## Tuning the minimum direct gap of LiCl (rock salt) by biaxial strain in the (001) plane

Calculations with PBE+D4 in CP2K 2026.2 are used to find the biaxial strain in the (001) plane at which LiCl (rock salt) attains a minimum direct gap of 6.410 eV, to within 0.020 eV. Runs can be carried out at -2, -1, 0, +1 and +2 %, and at no other setting.

A first calculation at 0 % yields 6.466 eV. This value is too high, and a single run does not show which direction to take, so a second run is made at −2 %. It gives 6.561 eV.

The last two runs, joined by a straight line, point to roughly +1.2 %. At +1 %, the closest setting that can be used, the result is 6.373 eV. Between the neighbouring settings 0 % and +1 % the result passes the target of 6.410 eV, yet neither value is within the tolerance. The best available approximation is +1 %, which gives 6.373 eV. Linear interpolation places the target at roughly +0.6 %.

In the order in which they were performed, the runs are as follows.

| strain (%) | minimum direct gap (eV) |
|---|---|
| 0 | 6.466 |
| −2 | 6.561 |
| 1 | 6.373 |